Calculations with r2SCAN+rVV10, run in the unnamed plane-wave code, were set up to find the strain along [001] under uniaxial stress at which the band gap of ScTaPb2O6 (Amm2) reached 3.223 eV, give or take 0.004 eV. Only a fixed set of settings was available for the simulations: -1, -0.5, 0, +0.5 and +1 %.

The first run, at 0 %, gave 3.256 eV. The value was above the target, but one run gave no direction, so the next was made at +1 %, giving 3.273 eV. Moving away from the target prompted a turn to −0.5 %, giving 3.221 eV. That was close enough to 3.223 eV, and the search ended after three runs. Interpolating between the runs, exactly 3.223 eV would have been reached at about −0.471 %.